The following question is considered: at which biaxial strain in the (001) plane is a density of 10.84 g/cm³ obtained for ZrPtSi (Pnma), within 0.02 g/cm³? It is answered by calculations with PBEsol in VASP. The settings open to calculation are restricted to 0, +0.75, +1.5 and +2.25 %.

The starting point is +1.5 %, for which 10.62 g/cm³ is found. Because the current result is too low and stretching a crystal usually lowers its density, the search proceeds to +0.75 %. The value found there is 10.72 g/cm³. A straight line drawn through the last two points meets the target at about -0.15 %. The next run is carried out at the nearest available setting, 0 %, with the result 10.83 g/cm³. With this result the target of 10.84 g/cm³ is reached within the tolerance, and the search is ended.